Which biaxial strain in the (0001) plane gives TiCu (WC type) a Fermi velocity of 3.433 ×10⁵ m/s, within 0.020 ×10⁵ m/s? Runs with r2SCAN in Quantum ESPRESSO are carried out until this is settled. Structural relaxation was carried out beforehand, with PBEsol. Each run must use one of the following settings: -2.4, -1.6, -0.8 and 0 %.

At 0 %, the calculation yields 3.086 ×10⁵ m/s.
An extreme setting was tried first. Its result falls short of the target, which leaves settings on one side only. Next: −0.8 %, with 3.205 ×10⁵ m/s.
The last two runs suggest, by a linear estimate, a setting of about −2.33 %. The closest one available is −2.4 %, and it yields 3.446 ×10⁵ m/s.
This agrees with the target of 3.433 ×10⁵ m/s within the tolerance, which concludes the search after three runs.